Among 12 crystals of space group P3m1, we seek one whose minimum direct gap is 0.27 eV, to within 0.04 eV. Each candidate is calculated in turn with PBEsol, using the unnamed code. Earlier calculations provide the mean nearest-neighbour distance for every candidate. These values are collected below.

\begin{tabular}{lr}
\hline
candidate & mean nearest-neighbour distance (Å) \\
\hline
InAgAsCl & 2.5406 \\
Al2GaInP4 & 2.3847 \\
ScIn5N6 & 2.1374 \\
Cd3Te2Se & 2.7197 \\
Zn4TeSe2S & 2.4209 \\
Ca3SiS & 2.8664 \\
Si7Ge & 2.3576 \\
Y3Sc2InN6 & 2.3264 \\
Si3CO8 & 1.4997 \\
SnC & 2.1780 \\
SiGe2PbO8 & 1.6999 \\
Zn2CdSe3 & 2.4701 \\
\hline
\end{tabular}

Since earlier results for crystals of space group P3m1 show that a larger mean nearest-neighbour distance mostly accompanies a smaller minimum direct gap, we let the mean nearest-neighbour distance guide the choice.

We begin with Zn2CdSe3, for which the calculation gives 0.74 eV. Since the value is too high, the next candidate should have a larger mean nearest-neighbour distance. We choose InAgAsCl (2.5406 Å), which gives 0.27 eV. The result matches the target of 0.27 eV within the tolerance, so this is the crystal we were looking for.